Which of 9 films that contain ruthenium has a density of states near the Fermi level of 0.87 states/eV per atom within 0.03 states/eV per atom? To answer this, candidates were calculated one after another using PBEsol as implemented in Quantum ESPRESSO 7.5. For reference, the values of mean nearest-neighbour distance obtained in earlier calculations are summarised below for all candidates.

| candidate | crystal structure | film | mean nearest-neighbour distance (Å) |
|---|---|---|---|
| CoRuSiGe(100) | P2_1 | 9.3 Å | 2.36 |
| RhRu(001) | C2/m | 8.2 Å | 2.58 |
| TiNbRu2(110) | P4/mmm | 6.5 Å | 2.62 |
| NiPtRu2(010) | Cm | 8.0 Å | 2.51 |
| RuO2(001) | rutile | 6.2 Å | 1.86 |
| RuWO5(010) | Amm2 | 7.8 Å | 1.86 |
| Fe2Ni2Ru(110) | – | 8 Å, Ru at the surface | 2.36 |
| AgRu(11-20) | R-3m | 5.4 Å | 2.58 |
| YVRu2(110) | P4/mmm | 6.5 Å | 2.57 |

For films that contain ruthenium, earlier calculations indicate that the density of states near the Fermi level is mostly higher where the mean nearest-neighbour distance is larger. This relation informed the order in which candidates were examined.

The calculation for CoRuSiGe(100), the first candidate, gives 0.59 states/eV per atom.

The value lies below the target. The next candidate, YVRu2(110), has a larger mean nearest-neighbour distance of 2.57 Å and yields 0.86 states/eV per atom.

This crystal is therefore the one sought, and the search ends here.